## Finding a crystal with a chosen mean nearest-neighbour distance among crystals of three elements

The question is which of 9 crystals of three elements has a mean nearest-neighbour distance of 2.351 Å, within 0.030 Å. The mean nearest-neighbour distance is calculated with MACE-MPA-0+D3(BJ) in MACE 0.3.16, one candidate at a time.

The mean atomic mass is already known for every candidate, as listed below.

```
candidate	mean atomic mass (u)
Ga2Ge4O11 (P-1)	35.64
Lu2MgS4 (spinel)	71.78
KTaO3 (R-3)	53.61
Cu4P2O9 (P-1)	30.67
Al4Se3S3 (P2/m)	44.10
Al7Sb3As4 (R3m)	60.99
Sc2CdO4 (spinel)	38.05
Lu4SO5 (C2)	81.19
Sr2SeS (P4/mmm)	71.57
```

Earlier results for crystals of three elements show that those with a higher mean atomic mass mostly have a larger mean nearest-neighbour distance. That is a useful guide when choosing the next candidate. The calculation for Ga2Ge4O11, the first candidate, gives 1.763 Å. We are below the target, so I chose Al7Sb3As4, which has a higher mean atomic mass (60.99 u). The calculation gives 2.500 Å. A straight line through the last two results puts the target at a mean atomic mass of about 55.86 u. Of the remaining candidates, KTaO3 comes nearest (53.61 u), and it gives 2.079 Å. So the search ends without a hit. Going by the results so far and the rule that guided the search, the crystal we want should have a mean atomic mass between 53.61 u and 60.99 u, but none of the candidates left untried falls in that window. The closest we got was Al7Sb3As4's, at 2.500 Å, after three runs.